I am searching for the biaxial strain in the (001) plane that brings the density of FeAg2SnS4 (Fmm2) to 4.965 g/cm³, within 0.006 g/cm³. Each run is a PBEsol calculation in VASP. The settings open to me are -2, -1, 0, +1 and +2 %, and nothing else.

At 0 % the result is 4.935 g/cm³. Result is too low. From physics, stretching a crystal usually lowers its density. Next I ran -1 %, and it gave 4.968 g/cm³. Close enough to 4.965 g/cm³. Search done.